We seek a crystal with an ionisation energy of 6.45 eV, within 0.09 eV, among 9 films that contain calcium. Each candidate is calculated in turn with LDA, using VASP. Before these calculations, all structures had been relaxed with PBE. The table below lists the band gap for each candidate. These values come from earlier calculations.

```
candidate,crystal structure,film,band gap (eV)
CaMg2Bi2(11-20),–,"10 Å, Bi at the surface",0.603
Ca3Pb2Br10(001),–,"11 Å, Pb at the surface",2.912
Ca3Sn2Br10(001),–,"11 Å, Sn at the surface",2.801
CaMg2BiAs(11-20),–,"10 Å, As at the surface",0.590
Sr2Ca3Br10(001),–,"11 Å, Sr at the surface",3.896
Ca3BN3(110),P4/mmm,7.6 Å,0.816
CaAl2GaAs(11-20),P3m1,4.2 Å,0.640
KCaCO3F(11-20),P-6m2,5.2 Å,3.897
CaBr2(001),–,"11 Å, Ca at the surface",3.995
```

For films that contain calcium, those with a larger band gap have mostly shown a higher ionisation energy in earlier results. The choice of the next candidate follows this pattern. The search starts with CaAl2GaAs(11-20), which gives 4.44 eV. Since the result is too low, a candidate with a larger band gap is chosen. Ca3Pb2Br10(001) has a band gap of 2.912 eV and gives 6.38 eV. With this result the sought crystal is found. The search is complete.